# Thickness of a film with (11-20) faces as a means of setting the minimum direct gap of GaBN2 (P3m1)

For GaBN2 (P3m1), we seek the thickness of a film with (11-20) faces that yields a minimum direct gap of 2.223 eV to within 0.030 eV, by means of r2SCAN+rVV10 calculations in VASP. The crystal structures had previously been relaxed with r2SCAN. The settings considered here are limited to 4.3, 5.7, 7.2 and 8.6 Å.

The first calculation, at 4.3 Å, gives 1.863 eV. Because the first run, performed at the limiting setting, fell short of the target, the search is confined to one side, and 5.7 Å is evaluated next, yielding 2.218 eV. The result agrees with 2.223 eV to within the tolerance, so the search ends here, after two runs in total.